Calculations with SevenNet-0, performed in SevenNet 0.13.0, are used to find the biaxial strain in the (110) plane that brings the in-plane stress of ZnGeP2 (I-42d) to 1.03 GPa within 0.10 GPa. The set of settings for which runs are possible is limited to -1, -0.5, +0.5 and +1 %.

At +0.5 %, a value of 0.53 GPa is obtained. The last value was found to be too low. This points to the side of +1 %, because more stretching needs more tensile stress, and a value of 1.04 GPa was obtained with that setting. The target value, 1.03 GPa, is thus reached within the tolerance, and the search was stopped.